At which biaxial strain in the (001) plane does the volume per atom of Zr2CrB2 (P4/mbm) come to 13.645 Å³, within 0.030 Å³? We determine this with PET-OMat-S in UPET. The available settings are 0, +1, +2 and +3 %, and no others.

A first calculation at +1 % gives 13.296 Å³. The current result is too low. It is known that stretching a crystal usually gives it more volume. The search accordingly steps to +3 %, where the value becomes 13.652 Å³. The value falls within the tolerance, and the search concludes here.